# Tuning the lattice parameter a of GaIn3O6 (R3) by share of In replaced by Al

Problem: for GaIn3O6 (R3), which share of In replaced by Al brings the lattice parameter a to 4.901 Å within 0.040 Å? Each trial is a PBEsol calculation in Quantum ESPRESSO 7.5. The search is restricted to 0, 33.3, 66.7 and 100 %, since no other settings can be run.

Start at 33.3 %: the result is 5.202 Å. The value is above the target, but one point gives no direction. A second run at 0 % gives 5.379 Å. Drawing a straight line through the last two points puts the target near 90 %. We run the nearest setting, 100 %, and get 4.835 Å. The results at 33.3 % and 100 % bracket the target. The next run is at 66.7 %, in between, and gives 5.019 Å. Between 66.7 % and 100 % the result passes 4.901 Å, but no available setting lies within the tolerance. Best: 100 %, giving 4.835 Å. A straight line through the two results gives about 88 % for 4.901 Å.